### Screening films with (110) faces for a chosen ionisation energy

Which of 12 films with (110) faces has an ionisation energy of 4.10 eV, within 0.10 eV? To answer this, we calculate the ionisation energy of one candidate after another with PBEsol in GPAW 26.7.0. The table below lists the band gap of the candidates, as obtained in earlier calculations.

| candidate | crystal structure | film | band gap (eV) |
|---|---|---|---|
| SnPbTe2(110) | – | 10 Å, Sn at the surface | 0.230 |
| PbSnS2(110) | P4/mmm | 11.8 Å | 0.954 |
| GeSnSeS(110) | Pmc2_1 | 14.6 Å | 0.722 |
| CdS(110) | zinc blende | 18.6 Å | 1.287 |
| SiS2(110) | I-42d | 9.7 Å | 2.389 |
| SnSe(110) | rock salt | 8.4 Å | 0.602 |
| AlN(110) | rock salt | 15.7 Å | 1.235 |
| SiO2(110) | – | 11 Å, O at the surface | 3.786 |
| ZnSe2(110) | Pa-3 | 6.6 Å | 0.750 |
| ZnSnAs2(110) | I-42d | 8.3 Å | 0.414 |
| CdSe(110) | zinc blende | 10.8 Å | 1.208 |
| NaBr(110) | rock salt | 4.2 Å | 3.957 |

For films with (110) faces, earlier results indicate that the ionisation energy is mostly higher where the band gap is larger. The choice of candidate is guided accordingly.

We begin with SiO2(110), for which the calculation gives 8.18 eV. This is too high, so a crystal with a smaller band gap is taken next: ZnSnAs2(110), with a band gap of 0.414 eV. It gives 4.88 eV. The value lies above the target, which points to a crystal with a smaller band gap. For SnPbTe2(110), with 0.230 eV, the result is 4.10 eV. The result matches the target of 4.10 eV within the tolerance, so this is the crystal we were looking for.